I searched for the strain along [100] under uniaxial stress at which the uniaxial stress of AlIn3N4 (Pm) comes to 4.49 GPa, with a tolerance of 0.40 GPa, running r2SCAN in VASP 6.6.1. Runs are only possible at -2, -1, +1 and +2 %, so I'll stick to those.

I started at -2 % and got -4.28 GPa. The result so far is too low, and more stretching needs more tensile stress. That points to -1 %, and the run there gave -2.18 GPa. A straight line through the last two runs reaches the target at about +2.2 %. The nearest setting I can use is +2 %, which gives 4.63 GPa. That is within the tolerance, so I stopped there.